# Screening crystals that contain iron by mean nearest-neighbour distance

I wanted to find, among 10 crystals that contain iron, one with a mean nearest-neighbour distance of 2.451 Å give or take 0.020 Å. Each candidate was calculated in turn with PBEsol in GPAW. Here are the candidates with their known mean atomic mass:

```
candidate             mean atomic mass (u)
FeSnPb2O6 (P4/mmm)                   68.49
MnIn2FeCu4 (R-3m)                    74.33
Fe2CoRh (Cmmm)                       68.38
V2FeCoNi6Pd6 (I-42m)                 75.46
Ga2Fe4Co (R-3m)                      60.25
VFeSb (half-Heusler)                 76.18
LuFe2B2C (I4/mmm)                    53.38
Fe7Ru (Im-3m)                        61.50
Mn3Fe3Si2 (P-6m2)                    48.56
MnFeNiPt (P4mm)                      91.14
```

I chose the next candidate using a trend from earlier results: for crystals that contain iron, a higher mean atomic mass mostly means a larger mean nearest-neighbour distance.

I started with VFeSb, which gives 2.480 Å. This is too high, so a crystal with a lower mean atomic mass is next: MnIn2FeCu4, with 74.33 u. It gives 2.613 Å. That result for MnIn2FeCu4 goes against the trend, so the mean atomic mass alone doesn't decide it. I continued from this point. Since the value is too high, the next choice is Fe2CoRh, whose mean atomic mass is lower at 68.38 u. The result is 2.480 Å. With the value too high, the next candidate is Fe7Ru, with a lower mean atomic mass (61.50 u). It yields 2.465 Å. So this crystal is the answer, after four runs.